We look for the strain along [110] under uniaxial stress at which GeO2 (rutile) has a transverse strain of -0.191 %. A deviation of up to 0.020 % is accepted. The calculations use r2SCAN-L in VASP 6.6.1. The available settings are limited to -2, -1, +1 and +2 %.

The first run is at -1 %. It gives 0.113 %. The last value was too high. It is known that a crystal that is stretched in one direction usually shrinks across it. We therefore try +1 %. With this setting the result is -0.099 %. A straight line through the last two runs reaches the target at about +1.9 %. The nearest available setting is +2 %. It gives -0.187 %. That meets the target of -0.191 %. No further runs are needed.